Looking through crystals of space group I4/mmm that contain antimony for a crystal with a given maximum zone-centre phonon frequency without LO shift

This search asks which of 11 crystals of space group I4/mmm that contain antimony reaches a maximum zone-centre phonon frequency without LO shift of 239.4 cm⁻¹, within 10.0 cm⁻¹. The maximum zone-centre phonon frequency without LO shift is computed for a single candidate at each step, with PET-OMat-S in UPET.

The table below gives the known mean atomic mass of each candidate.

| candidate | mean atomic mass (u) |
|---|---|
| BaHfSb2 | 139.8 |
| YBiSbBrO4 | 70.4 |
| PrNi2Sb2 | 100.4 |
| Sr2Ti2Sb2OF2 | 63.2 |
| Ni4AgSn2Sb | 87.7 |
| SrVSb2 | 95.5 |
| InAg4Sn2Sb | 113.2 |
| InAu4Sn2Sb | 157.7 |
| InCu4Sn2Sb | 91.0 |
| BaVSb2 | 107.9 |
| Ca4Sb2O | 60.0 |

In earlier results for crystals of space group I4/mmm that contain antimony, mean atomic mass and maximum zone-centre phonon frequency without LO shift mostly move in opposite directions: a higher mean atomic mass tends to mean a lower maximum zone-centre phonon frequency without LO shift.

We start with InAu4Sn2Sb, whose maximum zone-centre phonon frequency without LO shift comes out as 112.6 cm⁻¹.

Too low. We move to BaHfSb2, whose mean atomic mass is lower at 139.8 u, and get 157.1 cm⁻¹.

From a straight line through the last two points, the target should sit at a mean atomic mass of about 106.7 u. BaVSb2, at 107.9 u, is the closest one left and gives 241.8 cm⁻¹.

That matches the target of 239.4 cm⁻¹, so this is the crystal we were looking for, found after three runs.